The question is which of 13 films with (100) faces has a minimum direct gap of 2.628 eV, to within 0.100 eV. To answer it, we calculate the minimum direct gap candidate by candidate, using r2SCAN in the unnamed plane-wave code.

Each candidate's mean nearest-neighbour distance is known from earlier calculations, as shown in this table:

\begin{tabular}{lrrr}
\hline
candidate & crystal structure & film & mean nearest-neighbour distance (Å) \\
\hline
ZrTiO4(100) & Pmma & 5.8 Å & 1.92 \\
SrTiO3(100) & I4/mcm & 8.3 Å & 2.00 \\
ScZrTaO6(100) & P4\_2nm & 4.8 Å & 1.92 \\
KAgSb2S4(100) & C2 & 6.8 Å & 2.53 \\
ScPO4(100) & I-4 & 8.6 Å & 1.59 \\
In2CuAgTe2Se2(100) & C2 & 12.2 Å & 2.54 \\
LiInO2(100) & I4\_1/amd & 6.5 Å & 2.12 \\
BeAg2SnSe4(100) & I-4 & 5.9 Å & 2.37 \\
Lu2Si3N4O3(100) & P-42\_1m & 3.8 Å & 1.76 \\
Hf2Ti2TeO7(100) & – & 12 Å, Te at the surface & 1.97 \\
GaAlAs2(100) & Pmn2\_1 & 8.1 Å & 2.43 \\
Y10S2O13(100) & – & 11 Å, S at the surface & 2.24 \\
WO3(100) & P4/ncc & 10.5 Å & 1.78 \\
\hline
\end{tabular}

Earlier results for films with (100) faces show that those with a larger mean nearest-neighbour distance mostly have a smaller minimum direct gap. We use this to guide our choice. Our first candidate, Lu2Si3N4O3(100), gives 3.001 eV. Too high. So we look for a larger mean nearest-neighbour distance and choose ScZrTaO6(100), at 1.92 Å. Its result is 4.498 eV. Here the rule of thumb fails, since ScZrTaO6(100) gives a value further from the target. The mean nearest-neighbour distance is not all that matters, so we keep searching. Since the result is too high, the next candidate should have a larger mean nearest-neighbour distance. We take GaAlAs2(100) (2.43 Å) and get 1.472 eV. The linear estimate from the last two results is a mean nearest-neighbour distance of about 2.24 Å. Among those left, Y10S2O13(100) is nearest at 2.24 Å, and its result is 2.680 eV. This is the one we were after, with the target of 2.628 eV met, and the search ends after four runs.